We looked for the biaxial strain in the (0001) plane that brings the mean nearest-neighbour distance of ZrTe2 (CdI2 type) to 2.8964 Å, with a tolerance of 0.0007 Å, using PBE+D3(BJ) in VASP. The runs were limited to -0.75, 0, +0.75 and +1.5 %, so no other settings were available to us.

We started at -0.75 % and got 2.8830 Å. Our current value is too low. From physics we expect that stretching a crystal usually moves its atoms apart. Following that, we chose 0 %, and it gave 2.8875 Å. Drawing a straight line through the last two results puts the target near +1.48 %, so we ran the closest available setting, +1.5 %, and got 2.8967 Å. This meets the target of 2.8964 Å within the tolerance, which ends the search.